Screening of single layers for ionisation energy

Which of 9 single layers has an ionisation energy of 6.8 eV, within 0.1 eV? The ionisation energy is calculated for one candidate at a time with PBEsol in the unnamed plane-wave code. The table lists the band gap of each candidate as obtained in earlier calculations.

```
candidate  band gap (eV)
Sn2BrN             0.442
Ge2BrN             0.826
PbTiO3             2.866
ZrHf2S6            1.066
CrOF               0.916
MgCdCl4            4.247
Pb2BrN             0.971
CaHBr              4.059
GaAl3N4            2.869
```

The choice is guided by earlier results for single layers, in which the ionisation energy is mostly higher where the band gap is larger. PbTiO3 is taken first and gives 4.8 eV. To raise the result, MgCdCl4, with a larger band gap of 4.247 eV, is calculated next: 7.9 eV. From the last two results, a linear estimate gives a band gap of about 3.757 eV. The closest candidate left is CaHBr (4.059 eV), which gives 6.8 eV. This meets the target of 6.8 eV within the tolerance, so the crystal is the one looked for.